The question is at which biaxial strain in the (001) plane the mean nearest-neighbour distance of SiO2 (C2) reaches 1.579 Å, within 0.001 Å. Calculations with Vashishta in LAMMPS answer it. The permitted settings are -4.5, -3, -1.5 and 0 %. Runs at other settings are not possible.

Run one is at 0 %. It gives 1.593 Å. The value so far is too high. It is known that stretching a crystal usually moves its atoms apart. The next setting is chosen on the side this points to. That setting is -1.5 %. It gives 1.586 Å. A straight line through the last two runs reaches the target at about -3.0 %. The nearest available setting is -3 %. It gives 1.579 Å. This lies within the tolerance, and the search ends.